This entry records a search over biaxial strain in the (100) plane for AlInSbAs (Pmm2). The target is a mean nearest-neighbour distance of 2.633 Å, within 0.001 Å, and each run is a PBE calculation in VASP 6.6.1. The available runs cover -0.75, 0, +0.75 and +1.5 % and nothing in between.

At 0 % the result is 2.617 Å. At this point the value was too low, and it is known that stretching a crystal usually moves its atoms apart. Following that, I tried +0.75 %, which gave 2.625 Å.

Drawing a straight line through the last two results puts the target at about +1.50 %. At +1.5 %, the nearest setting I can use, the result is 2.634 Å. This result meets the target within the tolerance, and three runs were enough.